### Finding the pressure that gives AlN (wurtzite) a chosen band gap

At which pressure does the band gap of AlN (wurtzite) reach 6.17 eV, to within 0.03 eV? We answer this with G0W0@PBEsol calculations in VASP. All calculations start from structures relaxed with PBE. We can run the calculations at 0, 3, 6, 9 and 12 GPa, and at no other settings.

The search begins with a run at 9 GPa, which gives 6.02 eV. The result lies too low. A single run shows no direction, so we add one at 3 GPa, giving 5.74 eV. A straight line through the two latest results hits the target at about 12.2 GPa. The closest setting is 12 GPa, with a result of 6.15 eV. This meets the target of 6.17 eV within the tolerance, so no further runs are needed. In total the search took three runs.